### Crystals that contain palladium: selection by longitudinal speed of sound

Goal: among 13 crystals that contain palladium, find one with a longitudinal speed of sound of 3.854 km/s, within 0.070 km/s. Longitudinal speed of sound is calculated one candidate at a time with PET-OMAD-S in UPET.

For each candidate, volume per atom is already known from earlier calculations:

```
candidate             volume per atom (Å³)
TaPdSi (Pnma)                        14.70
PdPtSn8 (C222)                       23.44
Pd4TeSe7 (R3)                        19.94
Pd2Pt2SiGe3 (I4mm)                   15.28
Pd3Si2 (P-3m1)                       14.76
Ca2MgPd2 (Immm)                      22.04
In2Pd (antifluorite)                 21.43
ZrPd3 (Cu3Au type)                   15.62
PdIrO2 (R-3m)                        12.43
AuPd3 (Cu3Au type)                   15.12
PdSi (Pnma)                          14.53
PdIr3 (Cu3Au type)                   14.12
PdPtAs4 (P2_1/c)                     17.93
```

Earlier results for crystals that contain palladium show that a larger volume per atom mostly comes with a lower longitudinal speed of sound. This guides the choice of candidate.

TaPdSi is run first and gives 5.075 km/s.

Result too high. Next candidate In2Pd, volume per atom 21.43 Å³, larger than before. Result 3.539 km/s.

A straight line through the last two results puts the target at a volume per atom of about 20.05 Å³. Closest remaining: Pd4TeSe7 (19.94 Å³), giving 3.890 km/s.

That matches the target of 3.854 km/s, so this crystal is the answer. Search closed after three runs.